Goal: the share of Cl replaced by Br at which NaCl (rock salt) has a volume per atom of 25.382 Å³, within 0.200 Å³. Calculations with PBEsol in VASP 6.6.1. Only 0, 25, 50, 75 and 100 % are available as settings.

The first setting, 50 %, gives 23.961 Å³. The value is below target. One run does not show which way to go, so 0 % is tried next, giving 21.879 Å³. A straight line through the last two results points to about 84 %. 75 % is the nearest setting and gives 24.944 Å³. The step went the right way but not far enough. 100 % gives 25.874 Å³. No match. The target of 25.382 Å³ sits between the results for the adjacent settings 75 % and 100 %, both outside tolerance. 75 % is closest with 24.944 Å³. A straight line between the two results meets the target at roughly 87 %.

The runs described above are listed below in the order they were made.

<table>
<tr><th>share replaced (%)</th><th>volume per atom (Å³)</th></tr>
<tr><td>50</td><td>23.961</td></tr>
<tr><td>0</td><td>21.879</td></tr>
<tr><td>75</td><td>24.944</td></tr>
<tr><td>100</td><td>25.874</td></tr>
</table>